Finding a target band gap within crystals that contain nitrogen

Which of 11 crystals that contain nitrogen has a band gap of 2.15 eV, within 0.09 eV? I calculate the band gap with LDA in GPAW, one candidate at a time. Before these calculations, the structures were relaxed with rVV10. Each candidate's mean atomic mass is known beforehand and appears below.

| candidate | structure | mean atomic mass (u) |
|---|---|---|
| Ga2B2AsN3 | Pmm2 | 34.8 |
| Al2B2AsN3 | Pmm2 | 24.1 |
| H4CN2O | P2_12_12 | 7.5 |
| Fe2P2Br3N3 | Cm | 45.5 |
| InB2PN2 | Cm | 32.6 |
| AlN | WC type | 20.5 |
| Ga2PN | P-6m2 | 46.1 |
| Ga3Sb2As3N4 | P3m1 | 61.1 |
| AlB2N3 | R32 | 15.1 |
| Ga3In3Sb2N4 | P3m1 | 71.1 |
| GaB3As2N2 | Pmm2 | 35.0 |

My choice was guided by earlier results for crystals that contain nitrogen. In these, a higher mean atomic mass mostly comes with a smaller band gap.

AlN comes first, and its band gap is 0.00 eV. To bring the value up, I pick H4CN2O, with a lower mean atomic mass (7.5 u), and get 4.98 eV. From a straight line through the last two points, the target should lie at a mean atomic mass of about 14.9 u. Among the remaining crystals, AlB2N3 at 15.1 u is closest. It gives 2.17 eV. With this result, the search is complete. This is the crystal I was after.